A search over the strain along [010] under uniaxial stress for a target transverse strain in Zn4TeSe2S (Cm)

Here I looked for the strain along [010] under uniaxial stress that gives Zn4TeSe2S (Cm) a transverse strain of -0.43 %, allowing a deviation of 0.08 %. All runs used Stillinger-Weber in LAMMPS. Since the calculations can only be done at -2.4, -1.2, +1.2 and +2.4 %, the question really comes down to which of these settings gets closest.

A first run at -1.2 % gives 0.40 %. The current result is too high, and a crystal that is stretched in one direction usually shrinks across it. Putting those two together, the next setting to try was +1.2 %. It gave -0.38 %. Since this is within the tolerance, the search is finished, with two runs in total.